# Matching a wanted longitudinal speed of sound within crystals that contain oxygen

The aim is to find, among 8 crystals that contain oxygen, a crystal with a longitudinal speed of sound of 8.2 km/s, accepted within 0.1 km/s. Each candidate is calculated separately with AM05+U, using VASP. Each candidate's mean atomic mass is already known. The table below lists these values.

| candidate | structure | mean atomic mass (u) |
|---|---|---|
| Sr3NiO4 | Pm-3m | 48.2 |
| SiO2 | P4_2/mnm | 20.0 |
| GaInCu2O4 | P-3m1 | 47.0 |
| TiO2 | P4_2/mnm | 26.6 |
| BaSrTiSnO6 | F-43m | 48.8 |
| ScGaCu2O4 | P-3m1 | 38.2 |
| GeO2 | P4_2/mnm | 34.9 |
| SnO2 | P4_2/mnm | 50.2 |

The choice of candidates is guided by earlier results for crystals that contain oxygen: there, a higher mean atomic mass mostly comes with a lower longitudinal speed of sound. For the first candidate, GaInCu2O4, the calculation gives 5.5 km/s. The result is below the target. The search therefore moves to a crystal with a lower mean atomic mass, GeO2 (34.9 u), which gives 8.2 km/s. With this result inside the tolerance, the crystal is identified, and the workflow stops after two runs.